Mean nearest-neighbour distance of TiNbC2 (P4/mmm) as a function of pressure: locating a target value

This section determines, by MACE-MPA-0 calculations in MACE, the pressure that brings the mean nearest-neighbour distance of TiNbC2 (P4/mmm) to 2.200 Å with a tolerance of 0.001 Å. Runs may be carried out at 0, 1.5, 3 and 4.5 GPa, and at no other settings.

The first run, at 4.5 GPa, gives 2.193 Å.

It is known that pressure usually brings the atoms closer together. With the present value too low, the search therefore moves to 1.5 GPa, which returns 2.200 Å.

With this the target of 2.200 Å is met to within tolerance, and no further runs are needed.